The aim was to identify, among 11 crystals that contain scandium, a crystal whose volume per atom is 13.929 Å³ to within 0.300 Å³, with each candidate calculated in turn by PBEsol in VASP 6.6.1. The table below gives the known mean atomic mass for all candidates.

```
candidate	structure	mean atomic mass (u)
ScZr2TlO6	Amm2	53
Sc6GaInN8	C2	35
ScGa5N6	P-4m2	40
YSc4In2N7	R3m	43
Sc2Cd3SnO8	Cm	48
ScAl2InAs4	P4/mmm	64
ScIn5N6	P31m	59
ScPb3Se4	Pm-3m	123
ScNbO4	I-4m2	34
Sc2AlGaN4	I-4	30
ScGe	Cmcm	59
```

Earlier results for crystals that contain scandium show that those with a higher mean atomic mass mostly have a larger volume per atom. This guides the choice among the candidates.

A first calculation for ScAl2InAs4 gives 19.869 Å³.

Being too high, this led us to a candidate with a lower mean atomic mass, namely Sc2AlGaN4 (30 u), for which the calculation gives 12.514 Å³.

A linear estimate from the last two results places the target near a mean atomic mass of 37 u. The closest remaining candidate is Sc6GaInN8, with 35 u. It gives 11.185 Å³.

The result for Sc6GaInN8 runs counter to the rule of thumb and lies further from the target, so the mean atomic mass does not settle the matter by itself. With the result below the target, we turned to Sc2Cd3SnO8, whose mean atomic mass of 48 u is higher, and found 13.833 Å³.

As this value agrees with 13.929 Å³ within the tolerance, this is the crystal sought, and the search ends here.